Tuning the volume per atom of FeCoNiPt (Pmmm) by biaxial strain in the (001) plane

At which biaxial strain in the (001) plane does the volume per atom of FeCoNiPt (Pmmm) reach 11.942 Å³, within 0.010 Å³? We answered this with calculations using PBEsol in VASP 6.6.1. The available runs are restricted to -1, -0.5, 0, +0.5 and +1 %, and intermediate settings were not computed.

The first run, at 0 %, gives 11.909 Å³. So far the result is too low. Because stretching a crystal usually gives it more volume, the search continued with +0.5 % and obtained 11.967 Å³. The neighbouring settings 0 % and +0.5 % bracket the target of 11.942 Å³, but both results fall outside the tolerance, and the search stops without a match. The nearest result is 11.967 Å³ at +0.5 %. Joining the two results by a straight line gives about +0.28 % for the target.